Using r2SCAN in VASP, we seek the strain along [0001] under uniaxial stress for which the band gap of NaLiNb2O6 (R3) comes to 3.555 eV, allowing a tolerance of 0.006 eV. All structures had previously been relaxed with PBE, a different method from the one used for the properties. Because the runs could be performed only at -3, -1.5, 0, +1.5 and +3 %, the search for the wanted value is restricted to these settings.

We begin at 0 %, which yields 3.615 eV.

Since the value is too high and one point gives no direction, we try +1.5 % next, which yields 3.641 eV.

A straight line through the last two runs reaches the target at about -3.5 %. The nearest available setting is -3 %, which gives 3.556 eV.

This meets the target of 3.555 eV within the tolerance, and the search stops.